Searching crystals of space group Immm that contain tellurium for a target volume per atom

The aim is a volume per atom of 27.47 Å³ (within 0.30 Å³) among 13 crystals of space group Immm that contain tellurium. PBEsol calculations in GPAW 26.7.0 treat one candidate at a time.

The table below lists the known mean atomic mass of every candidate.

```json
[
  {"candidate": "Rb2PtTe2", "mean atomic mass (u)": 124.24},
  {"candidate": "Hg2SnTeSe2", "mean atomic mass (u)": 134.24},
  {"candidate": "GaIn3Te3Se", "mean atomic mass (u)": 109.49},
  {"candidate": "SnPb2TeS2", "mean atomic mass (u)": 120.80},
  {"candidate": "Hf2TeN2", "mean atomic mass (u)": 102.52},
  {"candidate": "Al2GaInTe3Se", "mean atomic mass (u)": 87.53},
  {"candidate": "Al3GaTe3Se", "mean atomic mass (u)": 76.55},
  {"candidate": "Cd2SnTeSe2", "mean atomic mass (u)": 104.85},
  {"candidate": "AlGaIn2Te3Se", "mean atomic mass (u)": 98.51},
  {"candidate": "SnPb2TeSe2", "mean atomic mass (u)": 136.44},
  {"candidate": "Ge2SnTe3", "mean atomic mass (u)": 107.80},
  {"candidate": "Pb3TeSe2", "mean atomic mass (u)": 151.19},
  {"candidate": "Ge2SnTeSe2", "mean atomic mass (u)": 91.59}
]
```

Among crystals of space group Immm that contain tellurium, a higher mean atomic mass has mostly gone with a larger volume per atom in earlier results. The choice of candidates follows this trend.

We begin with Pb3TeSe2, obtaining 29.95 Å³. A lower mean atomic mass is needed, and SnPb2TeSe2 (136.44 u) is calculated next, returning 29.11 Å³. The linear estimate for mean atomic mass is about 107.64 u. Of the remaining candidates, Ge2SnTe3 (107.80 u) is nearest and returns 27.38 Å³. This crystal is the one sought, and the search ends after three runs.